# Picking out one of the crystals that contain titanium by its mean nearest-neighbour distance

Here 8 crystals that contain titanium are screened for a mean nearest-neighbour distance of 2.17 Å, with a tolerance of 0.01 Å, by calculating one candidate after the other with WC in SIESTA 5.4.2.

Below are the candidates together with their mean atomic mass, which is known already.

```
candidate    structure  mean atomic mass (u)
Ti3NbN4          Pm-3m                  36.6
TiO               C2/m                  31.9
Ti2MoN3          P-3m1                  39.0
Ba2ZrTiO6        Fm-3m                  51.0
ZrHf4TiN6         C2/m                  78.1
BaSr2Ti3O9        Cmmm                  40.0
Ti3VO8            Cmmm                  26.9
TiAl3       Cu3Au type                  32.2
```

For crystals that contain titanium, earlier results show that the mean nearest-neighbour distance is mostly larger where the mean atomic mass is higher, so the search follows that trend.

Ti3VO8 was calculated first and gives a mean nearest-neighbour distance of 1.93 Å. Being too low, this calls for a candidate with a mean atomic mass that is higher. Ti2MoN3, at 39.0 u, gives 2.11 Å. A linear estimate from the last two results points to a mean atomic mass of roughly 43.0 u. The nearest remaining crystal is BaSr2Ti3O9 (40.0 u), and its result is 2.11 Å. The value falls short, so the next choice is Ba2ZrTiO6, whose mean atomic mass of 51.0 u is higher. Its result is 2.17 Å. Since this meets the target value 2.17 Å, the search is finished.